## Finding the share of Ga replaced by Al that gives GaInS2 (single layer) a set lattice parameter a

VASP calculations with PBEsol guide the search. The target is a lattice parameter a of 3.679 Å for GaInS2 (single layer), within 0.001 Å. We vary the share of Ga replaced by Al. Only a fixed set of settings is available: 0, 33.3, 66.7 and 100 %.

The first run, at 33.3 %, gives 3.691 Å.

Too high. To find the direction we need a second point. At 100 % the result is 3.679 Å. This meets the target of 3.679 Å. The search ends.